**Tuning the mean nearest-neighbour distance of SiGe3 (P3m1) by biaxial strain in the (0001) plane**

For SiGe3 (P3m1), we look for the biaxial strain in the (0001) plane that gives a mean nearest-neighbour distance of 2.4415 Å within 0.0020 Å, using PBE calculations in VASP 6.6.1. Runs are possible only at -2.25, -1.5, -0.75 and 0 %, and the search therefore stays within this set.

We begin with a run at -2.25 %. It gives 2.4239 Å. So far the value is too low. We know that stretching a crystal usually moves its atoms apart. The next run therefore uses -0.75 % and returns 2.4454 Å. Since the results at -2.25 % and -0.75 % bracket the target, we choose -1.5 %, which lies in between, and obtain 2.4350 Å. The target of 2.4415 Å lies between the results for the neighbouring settings -1.5 % and -0.75 %, but neither result falls within the tolerance. The closest is -0.75 % with 2.4454 Å. A straight line between the two results reaches the target at about -1.03 %.